Using LDA in SIESTA, the ionisation energy was calculated for one candidate at a time, to find which of 10 films that contain indium reaches 5.43 eV, within 0.04 eV. The geometries used here come from an earlier relaxation with PBEsol, not with the method that produced the tabulated values. For reference, here is the band gap of every candidate, taken from previous calculations.

```
candidate         crystal structure    film  band gap (eV)
Sc3In2N5(100)                  C2/m  14.0 Å           0.35
ScInN2(10-10)                  R-3m   3.8 Å           0.52
InGaZnO4(11-20)                 R3m   8.3 Å           1.46
InCuSe2(110)                  I-42d   6.1 Å           0.67
Al2GaIn2As5(010)                 Cm   4.1 Å           1.71
Ga2InP3(100)                  I-4m2   3.9 Å           1.57
InTlSe2(101)                 I4/mcm   5.2 Å           1.41
InBSbN(11-20)                   R3m   3.6 Å           1.34
InP(110)                zinc blende  16.7 Å           1.03
In3Sb2As(11-20)                P3m1   6.8 Å           0.25
```

The choice is guided by earlier results for films that contain indium. In these, crystals with a larger band gap mostly also have a higher ionisation energy.

A first calculation for InTlSe2(101) yields an ionisation energy of 4.78 eV. The value falls short, which points to a crystal with a larger band gap. Next is Al2GaIn2As5(010) (1.71 eV), giving 5.43 eV. This crystal is the one we were looking for, so the search stops here.